Adjusting strain along [0001] under uniaxial stress to reach a set minimum direct gap for AlInCu2O4 (P-6m2)

Search over the strain along [0001] under uniaxial stress for AlInCu2O4 (P-6m2), target minimum direct gap 0.83 eV, tolerance 0.01 eV. Method PBEsol, program VASP. Settings that can be run are limited to -1, 0, +1 and +2 %.

First run at 0 %: 0.98 eV. The value is above the target, and the direction is not yet known. Second run at -1 % gives 1.05 eV. The last two runs, joined by a straight line, put the target near +2.1 %. At +2 %, the nearest setting, the result is 0.83 eV. That meets the target 0.83 eV within tolerance. Search stopped after three runs.